Finding the strain along [100] under uniaxial stress that gives Ti4Nb4Si5Ge3 (Pm) the mean nearest-neighbour distance we want

We want to find the strain along [100] under uniaxial stress at which Ti4Nb4Si5Ge3 (Pm) has a mean nearest-neighbour distance of 2.6056 Å, give or take 0.0007 Å. To get there, we run PET-OMat-S in UPET. We can only run it at -1.5, -0.75, 0, +0.75 and +1.5 %, so those are the settings to pick from.

We start at +0.75 % and get 2.6132 Å.

The value so far is too high, and we know that stretching a crystal usually moves its atoms apart. That points us to 0 %, which gives 2.6084 Å.

A linear estimate based on the last two runs says about −0.44 %. The nearest setting we have is −0.75 %, giving 2.6055 Å.

That's within the tolerance of the target, so we can stop here.